This search identifies, among 10 crystals that contain lead, a crystal whose density equals 5.2 g/cm³ within 0.1 g/cm³, calculating one candidate at a time (r2SCAN+rVV10, VASP 6.6.1).

Already known for all candidates is the mean atomic mass, shown below.

| candidate | mean atomic mass (u) |
|---|---|
| PbS2 (Pnnm) | 90 |
| Pb2S3 (Pm-3m) | 102 |
| Mg3PbO4 (Pm) | 43 |
| PbF2 (fluorite) | 82 |
| PbTe (rock salt) | 167 |
| PbS (Cmcm) | 120 |
| PbS2 (fluorite) | 90 |
| PbSe (rock salt) | 143 |
| PbO (P4/nmm) | 112 |
| BePbBr6 (R-3) | 87 |

Earlier results for crystals that contain lead show that a higher mean atomic mass mostly goes with a higher density, which guides the choice.

The calculation begins with PbSe and yields 8.2 g/cm³. Since the value lies above the target, we turn to PbF2, whose mean atomic mass is lower at 82 u. It gives 8.0 g/cm³. The result exceeds the target. Next is Mg3PbO4, with a lower mean atomic mass of 43 u, which yields 5.2 g/cm³. This is the crystal sought, found after three runs.